The question: at which biaxial strain in the (0001) plane does the mean nearest-neighbour distance of W3Mo5N8 (P3m1) reach 2.170 Å, within 0.001 Å? We answer it with PBE calculations in Quantum ESPRESSO. Only 0, +1, +2 and +3 % can be used as settings.

We start at +1 %. The result is 2.165 Å. The current result is too low. We know that stretching a crystal usually moves its atoms apart. So we move to +3 %. The result there is 2.174 Å. A straight line through the last two runs reaches the target at about +2.1 %. The nearest available setting is +2 %. It gives 2.169 Å. This is within the tolerance. The search ends after three runs.